For 15 crystals of space group P-43m, the question is which one has a longitudinal speed of sound of 5.8 km/s, give or take 0.2 km/s. The longitudinal speed of sound of each candidate is calculated in turn with r2SCAN in VASP 6.6.1.

Listed below is the mean nearest-neighbour distance of the candidates, as found in earlier calculations.

| candidate | mean nearest-neighbour distance (Å) |
|---|---|
| Si3Sb4 | 2.63 |
| Mg3HgTe4 | 2.80 |
| Si5Sn3 | 2.47 |
| Al4P3N | 2.12 |
| Mg4TeSe3 | 2.61 |
| Si3Bi4 | 2.73 |
| Si3GeC4 | 1.90 |
| Ga3BN4 | 1.75 |
| Al4Sb3As | 2.57 |
| BeCu3S4 | 2.15 |
| Si3As4 | 2.40 |
| In4AsP3 | 2.57 |
| Si3P4 | 2.27 |
| Sn5C3 | 2.33 |
| Ag4Br3Cl | 2.64 |

For crystals of space group P-43m, earlier results suggest that the longitudinal speed of sound is mostly lower where the mean nearest-neighbour distance is larger. Candidates are chosen with this in mind. The first candidate is Sn5C3, and its longitudinal speed of sound comes out as 4.8 km/s. That is too low, so a crystal with a smaller mean nearest-neighbour distance comes next: BeCu3S4, with 2.15 Å. It gives 5.7 km/s. Here the search is complete. This is the crystal that matches 5.8 km/s.